We search 10 point defects in crystals that contain nitrogen for a crystal whose defect formation energy is 1.45 eV to within 0.20 eV. Each candidate is calculated separately with PBE, using VASP. For each candidate, the maximum shift of a host atom is available from earlier calculations:

| candidate | crystal structure | defect | max. shift of a host atom (Å) |
|---|---|---|---|
| Ti4CN3 | Cmmm | C-on-N antisite (site 1 of 2), cell of 32 atoms | 0.0 |
| Ti3TaN4 | P-3m1 | Ta-on-Ti antisite (site 2 of 2), cell of 32 atoms | 0.0 |
| NbVN2 | Pmma | Nb-on-V antisite, cell of 32 atoms | 0.0 |
| ZrHfN2 | I4_1/amd | Zr-on-Hf antisite, cell of 32 atoms | 0.0 |
| Al5GaIn2N8 | P3m1 | In-on-Al antisite (site 5 of 5), cell of 48 atoms | 0.2 |
| ScAlGaN3 | Imm2 | Ga vacancy, cell of 29 atoms | 0.2 |
| CaRuN2 | R3m | N vacancy (4-fold site), cell of 27 atoms | 0.2 |
| ZnSnN2 | P-6m2 | Sn interstitial, cell of 33 atoms | 1.9 |
| Al2GaN3 | P3m1 | Al vacancy (site 2 of 4), cell of 47 atoms | 0.2 |
| GaInAsN | R3m | As interstitial, cell of 29 atoms | 1.0 |

Earlier results for point defects in crystals that contain nitrogen show that those with a larger maximum shift of a host atom mostly have a higher defect formation energy, and we use this to guide the choice.

The search begins with the Sn interstitial in ZnSnN2, for which the defect formation energy is 4.16 eV. The value is too high. The As interstitial in GaInAsN, whose maximum shift of a host atom is smaller at 1.0 Å, comes next and gives 2.62 eV. Because the last result is too high, the next choice is the Ga vacancy in ScAlGaN3, a crystal with a smaller maximum shift of a host atom (0.2 Å). It gives 4.71 eV. This goes against the rule: the Ga vacancy in ScAlGaN3 is further from the target, not closer. The maximum shift of a host atom evidently does not decide everything, and the search goes on. Because the last result is too high, the next choice is the C-on-N antisite in Ti4CN3, a crystal with a smaller maximum shift of a host atom (0.0 Å). It gives 1.58 eV. So the C-on-N antisite in Ti4CN3 is the crystal we were looking for, with a result of 1.58 eV.